Dependence of the minimum direct gap of PbS (rock salt) on biaxial strain in the (001) plane

A search was made for the biaxial strain in the (001) plane that brought the minimum direct gap of PbS (rock salt) to 0.88 eV, within 0.01 eV, using calculations with HSE06@PBE in GPAW 26.7.0. These calculations were performed on structures relaxed in advance with r2SCAN. Only the settings -1.5, 0, +1.5 and +3 % were accessible to the calculations.

Starting at -1.5 %, the calculation gave a value of 0.66 eV. Because the opening run sat at an extreme of the range and its result fell short of the target, the search continued from the one side left open. Setting +1.5 % was tried next and yielded 0.88 eV. This value satisfied the tolerance set for the target, and the search finished after two runs in total.